Our target is an ionisation energy of 4.7 eV, with a tolerance of 0.1 eV, somewhere among 9 films with (100) faces. We calculate the candidates one by one with WC in SIESTA. We did not relax the structures with the same method: that step was done with PBEsol.

Earlier calculations give the band gap of each candidate, listed in the table below.

| candidate | crystal structure | film | band gap (eV) |
|---|---|---|---|
| Na3LiAgBr2Cl3(100) | Imm2 | 7.9 Å | 2.565 |
| HfTiO4(100) | C2/m | 18.1 Å | 3.383 |
| GaIn4Sb5(100) | Imm2 | 4.6 Å | 1.137 |
| Y10S2O13(100) | – | 11 Å, S at the surface | 2.173 |
| Ca4As2O(100) | I4/mmm | 9.0 Å | 1.106 |
| HfO2(100) | Pca2_1 | 10.4 Å | 4.063 |
| MgGeO3(100) | C2/m | 21.3 Å | 1.929 |
| Y10Se2O13(100) | – | 11 Å, Se at the surface | 1.221 |
| AlB2N3(100) | I-4m2 | 5.4 Å | 1.941 |

Earlier results for films with (100) faces show that those with a larger band gap mostly have a higher ionisation energy. This guides which candidate to try next. Our first calculation, for HfO2(100), gives an ionisation energy of 7.1 eV. Too high, so we choose a smaller band gap. The next candidate is Y10S2O13(100) (2.173 eV), which gives 5.3 eV. Fitting a straight line to the last two results places the target at a band gap of about 1.543 eV. Y10Se2O13(100), at 1.221 eV, is the closest of those left, and its result is 4.7 eV. Its result is within the tolerance, so the search stops here with this crystal as the answer.